Which of 8 crystals that contain tin has a transverse speed of sound of 3.722 km/s, within 0.090 km/s? We calculated the transverse speed of sound with PET-MAD-S 1.6 in UPET, one candidate at a time.

For each candidate, the mean nearest-neighbour distance is already available from earlier calculations and is given in the table below.

```
candidate	mean nearest-neighbour distance (Å)
PtSnS4 (Imma)	2.431
HgSnTeSe (P4/mmm)	2.974
Ba3ZrSn2O9 (P-3m1)	2.242
CsSnI2Cl (Pmmm)	3.197
Si2Ge3SnN8 (P1)	1.788
Si21Ge2Sn (Cmm2)	2.361
ZnSnAs2 (P3m1)	2.518
Si3Ge2SnC2 (Cm)	2.094
```

For crystals that contain tin, earlier results indicate that the transverse speed of sound is mostly lower where the mean nearest-neighbour distance is larger. The search made use of this relation. The calculation for ZnSnAs2, taken first, gives 2.358 km/s. Since the result is too low, Si3Ge2SnC2, whose mean nearest-neighbour distance is smaller at 2.094 Å, was calculated next, giving 3.739 km/s. The result lies within the tolerance, and this crystal is therefore the one sought.